Among 14 films that contain gallium, one with an ionisation energy of 5.291 eV (tolerance 0.040 eV) is sought. Candidates are calculated one by one using revPBE+D3(BJ) in CP2K. The geometries were taken from a previous relaxation with PBEsol. Earlier calculations give the following values of band gap for the candidates.

| candidate | crystal structure | film | band gap (eV) |
|---|---|---|---|
| GaN(10-10) | wurtzite | 11.0 Å | 1.70 |
| La2AlGaO6(100) | I4/m | 10.8 Å | 3.41 |
| AlGaSbP(11-20) | R3m | 8.2 Å | 0.98 |
| AlGa2In2P5(11-20) | R3m | 4.0 Å | 2.01 |
| Al2Ga2InAs5(100) | I-4m2 | 4.1 Å | 1.45 |
| Ga2Se3(010) | – | 12 Å, Se at the surface | 1.34 |
| GaAlAs2(11-20) | R3m | 6.0 Å | 0.28 |
| Ga2O3(100) | C2/m | 6.0 Å | 2.36 |
| GaIn3AsN3(11-20) | P3m1 | 3.6 Å | 1.47 |
| GaAlP2(010) | Pmc2_1 | 13.3 Å | 1.72 |
| Ga2InN3(100) | Cmc2_1 | 5.0 Å | 1.26 |
| InGaZnO4(11-20) | R3m | 8.3 Å | 1.52 |
| Ga3InAs2P2(010) | Cm | 6.0 Å | 0.42 |
| AlGaBP3(010) | Imm2 | 7.2 Å | 0.26 |

Guiding rule, from earlier results for films that contain gallium: the band gap and the ionisation energy mostly rise together, so a larger band gap points to a higher ionisation energy.

1. Starting with AlGaSbP(11-20), the calculated ionisation energy is 5.013 eV.
2. Too low. Moving to a larger band gap, Ga2Se3(010) (1.34 eV) is calculated and yields 5.267 eV.

That matches the target of 5.291 eV, so this crystal is the one sought. The search is complete after two runs.